For ScNbSi2O8 (I-4m2), at which biaxial strain in the (110) plane does the volume per atom come to 10.35 Å³ within 0.02 Å³? This is settled by PBEsol calculations in Quantum ESPRESSO 7.5. We can run at -3.6, -2.4, -1.2 and 0 % and at no other settings.

First run at −1.2 %: 10.26 Å³.

Because stretching a crystal usually gives it more volume, and the current value is too low, 0 % is the setting to try next. It gives 10.36 Å³. That is within the tolerance of the target, so the search stops here after two runs.